The task is to find the thickness of a film with (001) faces at which the density of states near the Fermi level of AlMoB (Cmcm) reaches 0.414 states/eV per atom, within 0.009 states/eV per atom. This is answered by calculations with WC in SIESTA 5.4.2. All calculations use crystal structures that had previously been relaxed with PBEsol. Calculations can be carried out only at the following settings: 6.2, 7.7, 9.3 and 10.8 Å.

The initial calculation at 6.2 Å yields 0.681 states/eV per atom. The first run, at the extreme setting, gave a value that was too high, which leaves only one direction open. The run at 9.3 Å comes next and yields 0.432 states/eV per atom. The result moved toward the target without reaching it, so 10.8 Å, further on, is tried next. The result is 0.409 states/eV per atom. This result is acceptable within the tolerance, which ends the search.